## Finding the biaxial strain in the (111) plane that gives Mg4TeSe3 (Pm-3m) the wanted mean nearest-neighbour distance

Task: find the biaxial strain in the (111) plane at which the mean nearest-neighbour distance of Mg4TeSe3 (Pm-3m) reaches 2.7691 Å, within 0.0020 Å. Calculations use PBEsol+D3(BJ)-ATM in the unnamed code. We can run at -2, -1, 0, +1 and +2 % and at no other setting.

The first run is at 0 %. It gives 2.7562 Å. The last result was too low. The next step follows because stretching a crystal usually moves its atoms apart. It is +2 %, which gives 2.7815 Å. A linear estimate puts the target near +1.0 %. The run at +1 %, the nearest available, gives 2.7688 Å. The target was 2.7691 Å. This result is within the tolerance, so the search stops.